Aim: find the pressure at which the band gap of VPb2Se2ClO8 (P2_1) reaches 1.40 eV, within 0.02 eV. Calculations with r2SCAN in GPAW answer this. Calculations can be done at 0, 2, 4 and 6 GPa and at no other setting.

The first run, at 0 GPa, gives 1.53 eV.

The value from the first run is too high. That run used an extreme setting, so only one direction is left. We take 4 GPa next. The result is 1.29 eV.

A linear estimate from the last two runs gives about 2.2 GPa. The run is made at 2 GPa, the nearest setting. Result: 1.40 eV.

The run at 2 GPa gives 1.40 eV. This meets the target of 1.40 eV. Total: three runs.